Which of 12 crystals of space group P4mm that contain molybdenum has a Young's modulus of 152.8 GPa, within 8.0 GPa? We calculate the Young's modulus one candidate at a time with PET-OMat-S in UPET 0.3.1.

From earlier calculations, the formation energy is already known for every candidate:

```
candidate  formation energy (eV/atom)
Hf2WMoN4                      −0.9624
Cr2WMoN2                      −0.2433
RuMoSi3Ge                     −0.2565
AlRhRuMo                      −0.4707
WMoSi2Ge2                     −0.1852
Nb2CrMoN2                     −0.6991
FeNiPtMo                      −0.1107
ZnFeCuMo                       0.1347
MgFeCuMo                       0.2832
TaWMo2N2                      −0.4509
ScMnCoMo                      −0.0551
Ti5Al10Mo                     −0.3871
```

Past results for crystals of space group P4mm that contain molybdenum point the way: a higher formation energy has mostly come with a lower Young's modulus, and the choice follows from that.

The search begins with MgFeCuMo. Its Young's modulus is 132.7 GPa. That is too low, so a crystal with a lower formation energy is next: ZnFeCuMo, whose formation energy is 0.1347 eV/atom. It gives 155.5 GPa. That matches the target of 152.8 GPa, and the search ends after two runs.